**Target band gap within crystals of space group Pmma that contain oxygen**

This search covers 8 crystals of space group Pmma that contain oxygen. It seeks a band gap of 3.09 eV (tolerance 0.20 eV) and calculates it with SCAN in VASP 6.6.1 for one candidate at a time. The structures used here were relaxed with r2SCAN in advance.

The table gives the known mean atomic mass for every candidate.

```json
[
  {"candidate": "Ba2SO", "mean atomic mass (u)": 80.7},
  {"candidate": "SnSiO4", "mean atomic mass (u)": 35.1},
  {"candidate": "LaHfNO2", "mean atomic mass (u)": 72.7},
  {"candidate": "ZrSiO4", "mean atomic mass (u)": 30.6},
  {"candidate": "SiGeO4", "mean atomic mass (u)": 27.5},
  {"candidate": "Pb2SO", "mean atomic mass (u)": 115.6},
  {"candidate": "NbWCO", "mean atomic mass (u)": 76.2},
  {"candidate": "InAu3O2", "mean atomic mass (u)": 123.0}
]
```

Earlier results for crystals of space group Pmma that contain oxygen show that those with a higher mean atomic mass mostly have a smaller band gap. This guides the choice here.

1. First: ZrSiO4, with a band gap of 4.60 eV.
2. Above the target. A higher mean atomic mass is tried with LaHfNO2 (72.7 u), which gives 1.72 eV.
3. Too low, so next is SnSiO4, with its lower mean atomic mass (35.1 u). It comes out at 2.97 eV.

With this result the search is complete: this crystal meets 3.09 eV.